For Mg3ZnO4 (Cmmm), the strain along [100] under uniaxial stress giving a band gap of 5.731 eV within 0.006 eV is sought through GLLB-SC calculations in GPAW. All structures had previously been relaxed at the PBE level. Runs are available at 0, +0.5, +1 and +1.5 % and at no intermediate values.

Starting from 0 %, the result is 5.771 eV.

Here the first setting, taken from one end of the range, gave too high a result. Consequently, the search moves to +1 %, which gives 5.697 eV.

Following a straight line through the latest pair of runs points to roughly +0.54 %. The calculation at +0.5 % returns 5.734 eV.

This lies within the tolerance of the target, so the search ends after three runs.